At which biaxial strain in the (001) plane does the strain normal to the plane of InAgSe2 (P4/nmm) reach -1.39 %, within 0.40 %? Calculations with PET-OMAD-S in UPET 0.3.1 answer this. Each candidate setting must come from this list: -3, -1.5, +1.5 and +3 %.

At -3 %, the calculation returns 6.00 %.

So far the result is too high, and physics points the way: a crystal that is stretched in a plane usually gets thinner across it. The search therefore tries +1.5 % and obtains -1.20 %. This result lies close enough to the target of -1.39 %, and the search ends after two runs.